We look for the strain along [110] under uniaxial stress at which Pd8PI (P-4) has a uniaxial stress of 2.2 GPa. A deviation of up to 0.2 GPa is accepted. The calculations use PET-MAD-S 1.6 in UPET 0.3.1. The available settings are limited to -2, -1, +1 and +2 %.

The first setting tried is −2 %. The calculation gives −2.3 GPa. The last value was too low. It is known that more stretching needs more tensile stress. We therefore try −1 %. With this setting the result is −1.2 GPa. A straight line through the two latest runs suggests about +2.1 %. The run is made at +2 %, the closest available setting. It gives 2.1 GPa. The result falls inside the tolerance. The search is complete.